## Finding the strain along [0001] under uniaxial stress that gives TaNbCo6 (P-6m2) its target volume per atom

This part of the work searches over strain along [0001] under uniaxial stress for TaNbCo6 (P-6m2) until its volume per atom matches 12.196 Å³ to within 0.010 Å³, using PET-OMat-S calculations in UPET. We can carry out the calculations at -2.4, -1.2, 0, +1.2 and +2.4 %, and at no other settings.

The first run, at 0 %, gives 12.038 Å³.

Our current value is too low, and stretching a crystal usually gives it more volume. That tells us which side to search, so the next setting was +2.4 %, giving 12.196 Å³.

That result falls inside the tolerance, which completes the search.